We search 10 crystals that contain sulfur for a minimum direct gap of 7.6 eV within 0.3 eV, calculating each candidate separately with HSE06 in the unnamed code. The crystal structures come from an earlier relaxation with r2SCAN. The table below lists the mean atomic mass of each candidate, which is already known.

| candidate | structure | mean atomic mass (u) |
|---|---|---|
| ReTeS | F-43m | 115.3 |
| ZnS | R3m | 48.7 |
| HgS | R3m | 116.3 |
| BaSO4 | Cmcm | 38.9 |
| ZnS | P6_3mc | 48.7 |
| CdSO4 | Cmcm | 34.7 |
| CdS | R3m | 72.2 |
| CaSO4 | Cmcm | 22.7 |
| MgSO4 | Cmcm | 20.1 |
| Zn3HgS4 | P3m1 | 65.6 |

In earlier results, crystals that contain sulfur whose mean atomic mass is higher mostly show a minimum direct gap that is smaller. The choice of candidates relies on this. For ReTeS, the first candidate, the calculation yields 1.2 eV. Too low, so we choose BaSO4, whose mean atomic mass is lower at 38.9 u. Its result is 7.6 eV. This crystal meets the target, and the search ends.